For ScInW2O8 (P-3m1), the pressure is changed until the mean nearest-neighbour distance is 1.880 Å, within 0.002 Å. All runs are done with r2SCAN in the unnamed plane-wave code. Only the values 0, 2, 4, 6 and 8 GPa can be sampled in the calculations.

The first run, at 0 GPa, gives 1.893 Å. The last value was too high. It is known that pressure usually brings the atoms closer together. This points to 2 GPa as the next setting. The run gave 1.880 Å. This value is close enough to the target. The search is complete after two runs.